Using PBEsol in VASP, we looked for the biaxial strain in the (10-10) plane at which the density of GaN (wurtzite) comes to 6.21 g/cm³, allowing a deviation of 0.02 g/cm³. Calculations are available only at -2, -1, 0, +1 and +2 %, so the answer is limited to these settings.

Starting at 0 %, we obtain 6.12 g/cm³.

Given that stretching a crystal usually lowers its density, a value that is too low points toward −2 %, and the run there gave 6.29 g/cm³.

A straight line through the last two runs reaches the target at about −1.1 %. The nearest available setting is −1 %, which gives 6.20 g/cm³.

The result falls within the tolerance, so no further runs are needed. In total the search took three runs.